Here we look for a crystal among 10 crystals that contain copper with a volume per atom of 16.05 Å³, within 0.40 Å³, calculating the volume per atom with MACE-MPA-0 in MACE candidate by candidate.

The table below gives the known mean atomic mass for each candidate.

```
candidate	mean atomic mass (u)
Ga4CdCuO8 (F-43m)	41.63
NiCu (WC type)	61.12
YNiCu (Imma)	70.38
Sr3Fe2CuO6 (P4/mmm)	44.51
GaCu3O3 (R32)	44.05
CuSn4 (Ccce)	107.68
CuIr (P-3m1)	127.88
Ti2CuAuSi4 (P-4m2)	58.57
CoCu2Ag3Sn6 (P-3m1)	101.82
LiCuRhBi (F-43m)	95.59
```

Earlier results for crystals that contain copper show that those with a higher mean atomic mass mostly have a larger volume per atom, which helps guide the choice.

1. The first crystal calculated is NiCu. Its volume per atom is 11.37 Å³.
2. That is below the target. Next comes LiCuRhBi, with a higher mean atomic mass of 95.59 u, and it gives 16.31 Å³.

That matches 16.05 Å³ within the tolerance, so this crystal is the one sought, found after two runs.